Finding the biaxial strain in the (0001) plane that gives Hg2SeS (P3m1) a desired mean nearest-neighbour distance

To find out which biaxial strain in the (0001) plane gives Hg2SeS (P3m1) a mean nearest-neighbour distance of 2.5561 Å, within 0.0020 Å, we carry out a series of PBEsol+D3(BJ) calculations in SIESTA 5.4.2. Calculations are available only at the following settings: -3.6, -2.4, -1.2 and 0 %.

Starting at 0 %, the result is 2.5601 Å. With the result too high, we can rely on a simple physical fact: stretching a crystal usually moves its atoms apart. The setting that this suggests next is -1.2 %, and it gives 2.5496 Å. The search ends without a match. The target of 2.5561 Å lies between the results for -1.2 % and 0 %, two neighbouring settings, yet neither is close enough. Of the two, 0 % comes nearest, with 2.5601 Å. Interpolating linearly between them places the target at roughly -0.5 %.